**Adjusting the mean nearest-neighbour distance of SrO (CsCl type) by varying the pressure**

To determine the pressure at which SrO (CsCl type) attains a mean nearest-neighbour distance of 2.621 Å, within 0.006 Å, a series of r2SCANh calculations was carried out in VASP 6.6.1. Only the settings 0, 5, 10, 15 and 20 GPa can be examined, as the runs are restricted to these values.

Starting at 0 GPa, the calculation gives 2.688 Å. It is known that pressure usually brings the atoms closer together. As the result so far was too high, the search continued with 10 GPa, yielding 2.617 Å. This lies within the tolerance, and the search ended there. An interpolation between the calculated points places an exact value of 2.621 Å near 9.44 GPa.